Calculations with PBEsol in GPAW 26.7.0 are used to find the share of Ge replaced by C at which the shear modulus of SiGe (zinc blende) comes to 88 GPa, allowing a deviation of 8 GPa. Calculations can be performed only at the following settings: 0, 25, 75 and 100 %.

A first calculation at 100 % yields 185 GPa. The first run used a setting at one end of the available range, and its result was too high. Only settings on one side therefore remain, and the next run uses 75 %, which gives 104 GPa. Although the change moved toward the target, it fell short, so the search proceeds further, to 25 %. The result there is 63 GPa. The search ends without a setting that satisfies the tolerance. The closest result, 104 GPa, belongs to 75 %. The target of 88 GPa lies between the results for 25 % and 75 %, and a straight line between them meets it at about 55 %.